**Picking one of the crystals that contain gold by its density of states at the Fermi level**

Take 13 crystals that contain gold. We look for a density of states at the Fermi level of 0.48 states/eV per atom, with a tolerance of 0.01 states/eV per atom. We calculate one crystal after another with LDA in VASP 6.6.1.

From earlier calculations, we already know the mean nearest-neighbour distance of each candidate. Here they are.

| candidate | structure | mean nearest-neighbour distance (Å) |
|---|---|---|
| AgAu | WC type | 2.8397 |
| AuPdSb | P4/nmm | 2.6805 |
| AgAuSn2 | Imm2 | 2.7654 |
| LiAuSb | half-Heusler | 2.7165 |
| LiAuSb | P4/nmm | 2.7422 |
| CoAuSn2 | Imm2 | 2.5800 |
| Ag2Au | CdI2 type | 2.8219 |
| CdAuSb | P4/nmm | 2.7949 |
| In2Au | CdI2 type | 2.7872 |
| CsAu4Se3 | P4/mmm | 2.7374 |
| Ag2Au3Pt | P4mm | 2.8107 |
| CuAuSn2 | Imm2 | 2.6128 |
| MnAuSb | P4/nmm | 2.6057 |

Earlier results give us a hint for crystals that contain gold. Those with a larger mean nearest-neighbour distance mostly have a lower density of states at the Fermi level. We let this guide the choice.

Take MnAuSb first. It gives 0.67 states/eV per atom.

Above target. We go to LiAuSb (P4/nmm), with its larger mean nearest-neighbour distance of 2.7422 Å, and get 0.46 states/eV per atom.

The last two results define a straight line. That line reaches the target near a mean nearest-neighbour distance of 2.7292 Å. So we take CsAu4Se3, at 2.7374 Å, and get 0.38 states/eV per atom.

The result for CsAu4Se3 moved away from the target. That goes against the rule of thumb. So the mean nearest-neighbour distance is not all that matters. We fell short. So we pick AuPdSb, which has a smaller mean nearest-neighbour distance of 2.6805 Å. The result is 0.48 states/eV per atom.

That result falls inside the tolerance. The search ends here with this crystal, after four runs.